### Which pressure brings the density of NaCl (rock salt) to a set value?

The task is to find the pressure at which NaCl (rock salt) has a density of 2.324 g/cm³, within 0.010 g/cm³. Calculations with PET-OMat-S in UPET provide the answer. You can run the calculation only at 0, 1, 2, 3 and 4 GPa.

The first run, at 0 GPa, gives 2.102 g/cm³. So far the result is too low. We know that pressure raises the density. This tells us which side to search, and the next run uses 2 GPa, which gives 2.260 g/cm³. A straight line through the last two runs reaches the target at about 2.8 GPa. The nearest available setting is 3 GPa, which gives 2.327 g/cm³. This lies within the tolerance, so the search stops.